### Finding the share of As replaced by P that gives GaAs (zinc blende) a chosen maximum zone-centre vibration frequency

The question is which share of As replaced by P brings the maximum zone-centre vibration frequency of GaAs (zinc blende) to 349 cm⁻¹, within 2 cm⁻¹. Calculations with PET-OMAD-S in UPET answer it. The set of possible settings is limited to 0, 25, 50, 75 and 100 %.

Run one is at 75 %. It gives 346 cm⁻¹. That is too low. The direction is not yet clear, so a second run follows at 50 %. It gives 340 cm⁻¹.

The result moved away from the target. So the search turns to 100 %, on the opposite side. The result is 355 cm⁻¹. The search finds no suitable setting. 75 % and 100 % are adjacent, and 349 cm⁻¹ lies between their results. Both miss the tolerance. The best of the two is 75 %, at 346 cm⁻¹. A linear estimate places the target at about 83 %.